Calculations with SevenNet-l3i5 in SevenNet 0.13.0 are used to find which of 11 crystals of space group R-3m reaches a maximum zone-centre phonon frequency without LO shift of 548.9 cm⁻¹, within 20.0 cm⁻¹. We go through the candidates one by one.

For every candidate, the volume per atom is already known from earlier calculations. Here they are.

| candidate | volume per atom (Å³) |
|---|---|
| Co2Ni2RuSi10 | 13.4 |
| ScAlSiO | 16.0 |
| InAuTe2 | 27.5 |
| Nb5C2N3 | 11.2 |
| ZrCr3N4 | 9.7 |
| SrHgO2 | 21.1 |
| Li6SeC | 11.8 |
| SiGe5N8 | 10.0 |
| Zr2V2C3N | 10.9 |
| NaTaAs2 | 21.4 |
| CoPtSi2Ge2 | 15.4 |

In earlier results for crystals of space group R-3m, crystals with a larger volume per atom mostly show a lower maximum zone-centre phonon frequency without LO shift. The choice of candidate follows this trend.

The search opens with NaTaAs2, whose maximum zone-centre phonon frequency without LO shift turns out to be 213.1 cm⁻¹.

That is too low, so next we pick a crystal with a smaller volume per atom: Co2Ni2RuSi10, at 13.4 Å³. It gives 431.4 cm⁻¹.

We are below the target, so the next crystal should have a smaller volume per atom. Zr2V2C3N fits, with 10.9 Å³, and gives 662.8 cm⁻¹.

A linear estimate from the last two results points to a volume per atom of about 12.1 Å³. Among the remaining crystals, Li6SeC is closest at 11.8 Å³, and it yields 546.8 cm⁻¹.

That value is near enough to the target, and we stop here with this crystal.